### Finding the strain along [11-20] under uniaxial stress that gives TiMoSe2S2 (P3m1) the wanted volume per atom

Using rVV10 in VASP, I search for the strain along [11-20] under uniaxial stress at which the volume per atom of TiMoSe2S2 (P3m1) equals 20.72 Å³, within 0.03 Å³. I can only run the calculation at the following settings: -1.5, 0, +1.5 and +3 %.

A run at 0 % comes first, and it yields 20.51 Å³. My result is too low at this point. Since stretching a crystal usually gives it more volume, the next setting should be +1.5 %. It gives 20.66 Å³. The change was in the right direction, though not large enough. A run further on, at +3 %, yields 20.80 Å³. Neither +1.5 % nor +3 % gives a result within the tolerance, although the target of 20.72 Å³ lies between them and no setting is available in between. The closest is +1.5 % with 20.66 Å³. Interpolating linearly, I estimate that the target is reached at about +2.1 %.